### Tuning the mean nearest-neighbour distance of Ga3SbAs2 (P3m1) by share of Ga replaced by Al

This experiment determines, with PBEsol in VASP, the share of Ga replaced by Al at which Ga3SbAs2 (P3m1) has a mean nearest-neighbour distance within 0.0006 Å of 2.4795 Å. Calculations can be carried out at the following settings only: 0, 33.3, 50 and 83.3 %.

Run 1, at 50 %, gives 2.4876 Å. The result lies above the target. A single run cannot indicate the direction of change, so a second is made at 83.3 %, returning 2.4907 Å. The result moved away from the target, so the direction is reversed and 0 % is tried, yielding 2.4793 Å. The value is within the tolerance, which ends the search after three runs. Interpolation between runs: exactly 2.4795 Å at about 1.2 %.